Which biaxial strain in the (100) plane gives ZrPtS4 (P2/m) a band gap of 0.585 eV, within 0.010 eV? Runs with PBE+D3(BJ) in VASP are used to find it. Runs are available only at -4.5, -3, -1.5 and 0 %.

The first setting is -1.5 %. It gives 0.556 eV.

This lies below the target. A single run cannot show the trend, so the next run is at 0 %. The result is 0.592 eV. The search finished after two runs. The last result is within the tolerance.